The question is which share of Se replaced by S gives PbSe (single layer) a mean nearest-neighbour distance of 2.6611 Å, allowing a deviation of 0.0070 Å. I answer it with GPAW, at the PBEsol level. I can only run calculations at the following settings: 0, 25, 50, 75 and 100 %.

The first run, at 75 %, gives 2.6928 Å. Too high. To find the direction I need a second point, and at 25 % I obtain 2.7585 Å. Drawing a straight line through the two latest results, I expect the target at roughly 99 %. The nearest setting I can use is 100 %. It gives 2.6597 Å. With this value inside the tolerance, the search is complete after three runs.

The table below gathers every run from this entry, in the order I carried them out.

```
share replaced (%)	mean nearest-neighbour distance (Å)
75	2.6928
25	2.7585
100	2.6597
```